**A target mean nearest-neighbour distance among crystals that contain chromium**

Candidates: 13 crystals that contain chromium. Target mean nearest-neighbour distance: 1.76 Å, within 0.03 Å. Method: PET-OMAD-S in UPET 0.3.1, one candidate at a time.

Each candidate's mean atomic mass is listed below. No calculation is needed for it.

| candidate | structure | mean atomic mass (u) |
|---|---|---|
| Cr2WMoN4 | P3m1 | 55 |
| NbCrAlC | P-6m2 | 46 |
| CrMoO6 | P4mm | 30 |
| CrW2O9 | Cmmm | 47 |
| Cr3GaN | Pm-3m | 48 |
| Na2CrO4 | Cmcm | 23 |
| Cr2MoSi6 | C222 | 41 |
| CrWO6 | P4/nmm | 41 |
| CrIn6O12 | R-3 | 49 |
| CrWMoTeO12 | P4 | 41 |
| CaCrO4 | I4_1/amd | 26 |
| CrMo | CsCl type | 74 |
| CrW | CsCl type | 118 |

Earlier results for crystals that contain chromium show a trend. Those with a higher mean atomic mass mostly have a larger mean nearest-neighbour distance. This guides the choice. The opening candidate, CrIn6O12, yields 1.98 Å. The result is too high. Next is CaCrO4, with a lower mean atomic mass (26 u). It gives 1.76 Å. This is the crystal sought. The search ends after two runs.